We seek the biaxial strain in the (0001) plane at which the mean nearest-neighbour distance of Al3Ga3As2PN3 (P31m) reaches 2.044 Å within 0.001 Å, using calculations with PBEsol in VASP 6.6.1. The accessible settings are limited to -3.6, -2.4, -1.2 and 0 %.

Starting at 0 %, the result is 2.052 Å. -1.2 % is chosen next because the value is too high and stretching a crystal usually moves its atoms apart. It gives 2.044 Å. This lies within tolerance, so the search stops after two runs.